# A worked search: the surface energy of films with (110) faces that contain antimony

Which of 12 films with (110) faces that contain antimony had a surface energy of 1.173 J/m², within 0.050 J/m²? To find out, we calculated the surface energy of one candidate at a time, using MACE-MPA-0 in MACE.

Earlier calculations had given us the mean nearest-neighbour distance for each candidate. The table below lists them.

| candidate | crystal structure | film | mean nearest-neighbour distance (Å) |
|---|---|---|---|
| BaSrPt2Sb6(110) | Amm2 | 10.6 Å | 2.81 |
| TiFeSb(110) | half-Heusler | 10.4 Å | 2.46 |
| MnCoSb(110) | half-Heusler | 6.2 Å | 2.49 |
| SnSb(110) | rock salt | 4.3 Å | 2.92 |
| BSbO4(110) | I4_1/amd | 4.4 Å | 1.61 |
| LuNiSb(110) | half-Heusler | 6.6 Å | 2.62 |
| Ni3Sn2Sb2(110) | C2/m | 7.7 Å | 2.56 |
| Al3Sb2P(110) | Cmc2_1 | 12.5 Å | 2.46 |
| ZrCoSb(110) | half-Heusler | 8.6 Å | 2.55 |
| Li2PtSb(110) | F-43m | 13.5 Å | 2.65 |
| TaFeSb(110) | half-Heusler | 14.7 Å | 2.51 |
| MgAgSb(110) | half-Heusler | 9.2 Å | 2.80 |

Our choice was guided by earlier results for films with (110) faces that contain antimony. In those, a larger mean nearest-neighbour distance had mostly come with a lower surface energy.

The search started with TiFeSb(110). The calculation gave 1.377 J/m².

The result was above the target. We therefore picked LuNiSb(110), with a larger mean nearest-neighbour distance of 2.62 Å, and got 1.149 J/m².

The value lay within the tolerance, so this crystal was the one, and the search was complete after two runs.